The task is to find the biaxial strain in the (001) plane that brings the minimum direct gap of ScGaSiGeO7 (P1) to 4.717 eV within 0.005 eV. To this end, calculations were performed with r2SCAN in the unnamed plane-wave code. The runs are restricted to -3, -2, -1 and 0 %, and no other settings are available.

The initial run was made at -2 % and produced 4.755 eV. As the value is too high and the direction of the dependence is not yet known, a second run followed at -1 %, with the result 4.720 eV. The result is within the tolerance, so no further runs are required.